Which of 14 crystals that contain magnesium has a volume per atom of 22.45 Å³, within 0.50 Å³? The candidates were calculated one at a time with rMS-RPBEl in VASP to answer this. The following table gives the known mean atomic mass of each candidate.

```
candidate             mean atomic mass (u)
Mg2Ge (antifluorite)                  40.4
MgHgS2 (P3m1)                         72.3
MgSiSe3 (R-3)                         57.9
MgBi2O6 (C2/m)                        59.8
MgZnS2 (P3m1)                         38.5
Mg2HfGeSe6 (R3)                       77.4
MgCdS2 (P3m1)                         50.2
MgGeO3 (Cmcm)                         29.0
MgP2O6 (C2/m)                         20.2
Mg2TiGeSe6 (R3)                       64.3
Mg2GeSnSe6 (R3)                       71.4
Mg2SiGeSe6 (R3)                       62.3
MgGeSe3 (R-3)                         66.8
MgSb2O6 (C2/m)                        40.4
```

Since earlier results for crystals that contain magnesium mostly pair a higher mean atomic mass with a larger volume per atom, candidates were chosen with this in mind.

Starting with MgHgS2, the calculation yields 25.05 Å³. Since the result lies above the target, the next candidate has a lower mean atomic mass. It is Mg2SiGeSe6, at 62.3 u, and it gives 22.35 Å³. The value is close enough to 22.45 Å³ to identify this crystal as the one sought, after two runs.